This search looks for the biaxial strain in the (0001) plane that brings the basal-plane lattice thermal conductivity at 300 K of ScAlN2 (P3m1) to 59.49 W/(m K), with a tolerance of 1.00 W/(m K), using PBEsol calculations run in Quantum ESPRESSO. The calculations are restricted to the following settings: -1.2, 0, +1.2 and +2.4 %.

We begin at 0 %, which yields 75.61 W/(m K). The value is above the target. Since one run alone does not indicate the direction, we try +2.4 %, which gives 59.25 W/(m K).

The result is close enough to the target of 59.49 W/(m K), and the search stops after two runs. For reference, interpolation between the runs gives about +2.36 % as the setting for exactly 59.49 W/(m K).